We search for the biaxial strain in the (0001) plane that gives PtS2 (CdI2 type) a band gap of 1.02 eV within 0.02 eV. The band gap is calculated with G0W0@LDA in ABINIT. Before these calculations, the structures were relaxed with rev-vdW-DF2. Only the settings -3.6, -2.4, -1.2 and 0 % are available for calculation.

The search starts at 0 %, which gives 0.79 eV.

At the starting setting, which lies at one end of the range, the value came out too low. All remaining candidates lie on one side of this setting. Of these, -2.4 % was run next. Its result is 1.10 eV.

The results at -2.4 % and 0 % bracket the target. A run at -1.2 %, between them, gives 1.01 eV.

This result matches the target of 1.02 eV within the tolerance. The search ends here, after three runs.

Exactly 1.02 eV corresponds to about -1.33 % when interpolated between the runs.